Target: an in-plane stress of -12.902 GPa ± 1.000 GPa for Ta4Nb3C7 (R-3m). The setting varied is biaxial strain in the (0001) plane, and each run is a PBE calculation in the unnamed plane-wave code. The available settings are limited to -2, -1, +1 and +2 %.

A first calculation at +2 % returns 11.300 GPa. The current value is too high, and more stretching needs more tensile stress. The search therefore continued with -1 %, which produced -6.345 GPa. From a linear estimate the target should lie at roughly -2.1 %. The run is made at -2 %, the closest available setting, and returns -13.154 GPa. The result falls within the tolerance, which completes the search.